### Determination of the pressure at which KMnP (P4/nmm) attains a prescribed mean nearest-neighbour distance

For KMnP (P4/nmm), the pressure is sought at which a mean nearest-neighbour distance of 2.5498 Å is obtained, with a tolerance of 0.0050 Å. All runs were carried out with PBE in VASP. The set of settings for which runs are possible is limited to 0, 2, 4 and 8 GPa.

A first run at 0 GPa gives 2.6143 Å. It is known that pressure usually brings the atoms closer together. With the value so far too high, 4 GPa was therefore calculated next, giving 2.5481 Å. The target value, 2.5498 Å, is thus reached within the tolerance, and the search was stopped. An interpolation between the runs places the exact value of 2.5498 Å at about 3.90 GPa.